Which of 12 crystals of space group Pm has a density of 5.214 g/cm³ within 0.200 g/cm³? The density is calculated with CHGNet 0.3.0 in the chgnet package, one candidate at a time. The mean atomic mass of each candidate is already known:

```
candidate    mean atomic mass (u)
BaSrTi2O6                    41.7
Ni3PdSi2Ge2                  60.5
Pt3IrSi4                    111.2
GaAlSb2                      85.1
Zn3CdO4                      46.6
Pd2Pt2Si3Ge                  95.0
AlGaB4N6                     18.7
TaV2SbO10                    40.3
ZrWSi2O8                     38.3
La3YO6                       60.2
Zr2TiPtSi4                   67.2
ZrTiCo2Si4                   46.2
```

Previous results for crystals of space group Pm link a higher mean atomic mass mostly to a higher density, and the choice is based on this.

Pt3IrSi4 comes first and gives 12.094 g/cm³.

A lower mean atomic mass should lower the result, so TaV2SbO10 (40.3 u) is calculated next, giving 5.001 g/cm³.

Linearly, the last two results point to a mean atomic mass of about 42.4 u. Among the remaining candidates, BaSrTi2O6 (41.7 u) is closest. It gives 5.335 g/cm³.

This is the crystal sought, and the search ends.